### Search across crystals of space group Pnma for a given band gap

Target: a band gap of 4.5 eV, within 0.2 eV, among 14 crystals of space group Pnma. Candidates are calculated sequentially with PBEsol in Quantum ESPRESSO. These calculations start from structures that had already been relaxed with PBE. The table below gives the known mean atomic mass of every candidate.

| candidate | mean atomic mass (u) |
|---|---|
| Li2HIO | 32 |
| GaAu | 133 |
| BiF3 | 66 |
| ZrAs2 | 80 |
| PdSi | 67 |
| GeO2 | 35 |
| LiTaGeO5 | 43 |
| Na2S | 26 |
| MoAs | 85 |
| NaTaO3 | 50 |
| ScAlO3 | 24 |
| SrZrO3 | 45 |
| PtSi | 112 |
| NiSi | 43 |

Among crystals of space group Pnma, a higher mean atomic mass has mostly gone with a smaller band gap in earlier results. The search uses this to decide which candidate to try. The calculation for ZrAs2, the first candidate, yields a band gap of 0.0 eV. The last result is short of the target, so the search moves to ScAlO3, which has a lower mean atomic mass (24 u). It returns 4.6 eV. That matches the target within the tolerance, and the search stops.